### Selecting a crystal by ionisation energy from among films with (001) faces

Among 12 films with (001) faces, we look for one whose ionisation energy lies within 0.10 eV of 4.32 eV. The calculations use CP2K at the LDA level, one candidate at a time. Earlier calculations give the following values of band gap for the candidates.

```
candidate     crystal structure                   film  band gap (eV)
SnSO(001)                 P2_13                  8.6 Å           0.63
KClO4(001)                    –  7 Å, O at the surface           5.42
LaAs2(001)               P2_1/c                 10.2 Å           0.19
MgF2(001)                rutile                  6.2 Å           6.03
SiGe(001)                  Pmma       16.5 Å, H-capped           0.76
ZnBi(001)                  Pbca                  4.1 Å           0.62
SnPb2S3(001)               Immm                 12.4 Å           0.45
MgO(001)              rock salt                  4.2 Å           3.68
CaMoO4(001)              I4_1/a                 11.3 Å           3.17
TiO2(001)              I4_1/amd                  9.7 Å           1.38
KCl(001)              rock salt                 15.6 Å           5.03
CdCl2(001)                 Pnnm                  5.8 Å           2.39
```

In earlier results for films with (001) faces, crystals whose band gap is larger mostly have an ionisation energy that is higher as well. This trend steers the search.

For the first candidate, CdCl2(001), the result is 7.33 eV. As the value exceeds the target, a crystal with a smaller band gap is chosen next. This is LaAs2(001), at 0.19 eV, and the result is 3.60 eV. From the last two results, a linear estimate places the target at about 0.61 eV in band gap. Among those left, ZnBi(001) is nearest, with 0.62 eV, and returns 4.29 eV. With this result inside the tolerance, the crystal sought has been found.